## Finding the biaxial strain in the (001) plane that gives LuH2 (fluorite) its wanted Fermi velocity

At which biaxial strain in the (001) plane does the Fermi velocity of LuH2 (fluorite) reach 7.11 ×10⁵ m/s, within 0.01 ×10⁵ m/s? Calculations with PBEsol in the unnamed code answer this. Only the settings 0, +0.75, +1.5 and +2.25 % are available for a run, and the search stays within them.

At +0.75 %, the first calculation yields 7.18 ×10⁵ m/s. We need a second point, because the value is too high and one run does not show the way. At 0 % we get 7.20 ×10⁵ m/s.

We reverse direction, because the last step increased the distance to the target. At +1.5 % we get 7.15 ×10⁵ m/s. Drawing a straight line through the last two results, we expect the target at about +2.70 %. The closest setting we can use is +2.25 %, which yields 7.11 ×10⁵ m/s. This lies within the tolerance, so the search stops after four runs.